Pressure needed for a given lattice parameter a in NbW2CN2 (P3m1)

Target: a lattice parameter a of 3.050 Å ± 0.002 Å for NbW2CN2 (P3m1). Setting varied: pressure. Method: PBEsol, run in VASP 6.6.1. Only the settings 0, 2, 4 and 8 GPa are available for runs.

A first run at 0 GPa yields 3.075 Å. So far the value is too high, and pressure usually shortens the lattice parameters. Hence the next run uses 4 GPa. Result: 3.049 Å. This lies within the tolerance of the target, so no further run is needed. Total: two runs. Exactly 3.050 Å would lie at about 3.85 GPa, by interpolation between runs.